Finding the share of Cd replaced by In that gives ZnCd2Pt (P4/mmm) the wanted volume per atom

The goal is a volume per atom of 17.53 Å³, within 0.03 Å³, for ZnCd2Pt (P4/mmm). The setting to adjust is the share of Cd replaced by In, and each run uses PBEsol in VASP. Runs can only be set up at the following settings: 0, 25, 50, 75 and 100 %.

We start at 75 % and obtain 17.91 Å³. At this point the result is too high, but one run cannot show the direction. A second run at 100 % yields 18.24 Å³. Next, a linear estimate from the last two runs gives about 46 %, so the run is made at 50 %. It gives 17.64 Å³. The last step went the right way but not far enough, so the next run is at 25 %. It gives 17.47 Å³. Since 17.53 Å³ lies between the results for the adjacent settings 25 % and 50 %, and neither is within the tolerance, no available setting fits. The best we can report is 25 %, giving 17.47 Å³. Linear interpolation between the two suggests about 34 %.